Target: a mean nearest-neighbour distance of 2.60 Å for TaCo2Rh (P4/mmm), within 0.01 Å. The biaxial strain in the (100) plane is varied, and each run is calculated with PBEsol in SIESTA. The available settings are limited to -3, -2, -1 and 0 %.

Starting at -3 %, the result is 2.52 Å.
Because stretching a crystal usually moves its atoms apart, a value that is too low points to the next setting, -2 %. It gives 2.55 Å.
The last two runs, joined by a straight line, point to about -0.3 %. The nearest setting, 0 %, gives 2.60 Å.
The result is within tolerance, which ends the search after three runs.